# Search among crystals of four elements for a target volume per atom

Among 12 crystals of four elements, I searched for one whose volume per atom equals 22.9 Å³ to within 0.4 Å³, using PBE calculations in VASP 6.6.1, one candidate at a time. The following table lists the mean atomic mass of each candidate, which was known before the search.

| candidate | structure | mean atomic mass (u) |
|---|---|---|
| CeNi2SiGe | I4mm | 71.64 |
| Sr3Hf3Al2C2 | P-4m2 | 87.63 |
| Tb2MnCo11P7 | Pm | 58.95 |
| Ca2FeSbO6 | P4/mmm | 35.38 |
| Pb8Te3Se3S2 | Pm | 146.34 |
| Pr2Cr3CoGe4 | P-4m2 | 78.73 |
| Y2Mn11Co6C3 | R-3m | 53.26 |
| HfTi2WSi4 | Pm | 71.30 |
| Ti2NbMoC4 | R3m | 41.58 |
| Nb2BiSbS4 | P-3m1 | 80.60 |
| MgZnHg2O4 | Pmmm | 69.36 |
| HfSi2SnO8 | P-4 | 40.11 |

Earlier results for crystals of four elements show that those with a higher mean atomic mass mostly have a larger volume per atom. I used this to guide the choice of the next candidate.

1. For the first candidate, MgZnHg2O4, the calculation gives 13.0 Å³.
2. The value is below the target. Moving to a higher mean atomic mass, I calculated Sr3Hf3Al2C2, whose mean atomic mass is 87.63 u, and found 22.8 Å³.

The calculation for Sr3Hf3Al2C2 gives 22.8 Å³, which meets the target of 22.9 Å³.